I looked for a crystal among 13 crystals that contain silver whose volume per atom is 11.8 Å³, allowing 0.6 Å³ either way, using PBE in VASP 6.6.1 on one candidate at a time. I already have the mean atomic mass for all candidates, as follows.

| candidate | structure | mean atomic mass (u) |
|---|---|---|
| Al3Ag2 | C2/m | 59 |
| Ag2AuIr | Pmm2 | 151 |
| Hf6AgBi2 | P-62m | 177 |
| Co3Ag3Sn2 | Pmm2 | 92 |
| In2Ag | I4/mcm | 113 |
| Mn3Ag2Ge3 | Pn-3m | 75 |
| AgInTe2 | P4/mmm | 119 |
| AlGaAg2O4 | P-6m2 | 47 |
| CdAg3 | P6_3/mmc | 109 |
| LiMg2Ag3 | P-3m1 | 63 |
| CaAg | Cmcm | 74 |
| NiAg | WC type | 83 |
| Ni3Ag2P | R-3m | 70 |

Among crystals that contain silver, a higher mean atomic mass has mostly gone with a larger volume per atom in earlier results, so I let that guide which candidate to try.

1. Starting with Co3Ag3Sn2, I obtain a volume per atom of 16.4 Å³.
2. That is too high, so I take a crystal with a lower mean atomic mass: Al3Ag2, with 59 u. It gives 17.2 Å³.
3. Al3Ag2 did not behave as the rule of thumb predicts and moved the value away from the target. I conclude that the mean atomic mass is not everything and continue. To bring the value down I go to a lower mean atomic mass: AlGaAg2O4 at 47 u gives 11.9 Å³.

This is the crystal I was looking for.